Search over pressure for a target lattice parameter a in AlGaIn4As6 (Cm)

The target is a lattice parameter a of 18.09 Å for AlGaIn4As6 (Cm), with a tolerance of 0.02 Å. We vary the pressure and compute each setting with LDA in VASP. The setup permits runs at 0, 1, 2, 3 and 4 GPa. No intermediate or further settings enter the calculation.

Starting at 0 GPa, we find 18.18 Å. So far the value is too high. We know that pressure usually shortens the lattice parameters. The next run therefore uses 2 GPa and returns 18.00 Å. A straight line through the last two runs reaches the target at about 1.0 GPa. The nearest available setting is 1 GPa, and it gives 18.08 Å. With this result inside the tolerance around the target of 18.09 Å, the search concludes after three runs.